## Search among films with (110) faces for a given electron affinity

Target for this search: an electron affinity of 4.9 eV, within 0.1 eV, among 9 films with (110) faces. The candidates are calculated one by one with revPBE in SIESTA 5.4.2.

The table below lists the mean nearest-neighbour distance of the candidates, taken from previous calculations.

| candidate | crystal structure | film | mean nearest-neighbour distance (Å) |
|---|---|---|---|
| Ga2AsP(110) | – | 8 Å, P at the surface | 2.4279 |
| GaAs(110) | – | 8 Å, As at the surface | 2.4887 |
| Ga2SbAs(110) | – | 8 Å, Sb at the surface | 2.5204 |
| BeTe(110) | zinc blende | 9.9 Å | 2.4301 |
| BP(110) | zinc blende | 9.6 Å | 1.9556 |
| CdBiS2Br(110) | C2/m | 7.8 Å | 2.6311 |
| CuInS2(110) | I-42d | 3.9 Å | 2.3670 |
| TiO2(110) | C2/m | 10.7 Å | 1.8379 |
| Ga2AsN(110) | – | 8 Å, N at the surface | 2.1373 |

The choice is guided by a trend seen in earlier results for films with (110) faces: where the mean nearest-neighbour distance is larger, the electron affinity is mostly smaller.

The first calculation, for Ga2AsN(110), yielded 4.7 eV.

The value lies below the target. The next calculation was for BP(110), which has a smaller mean nearest-neighbour distance (1.9556 Å), and the result was 4.9 eV.

This identifies the crystal in question, and no further candidates were examined.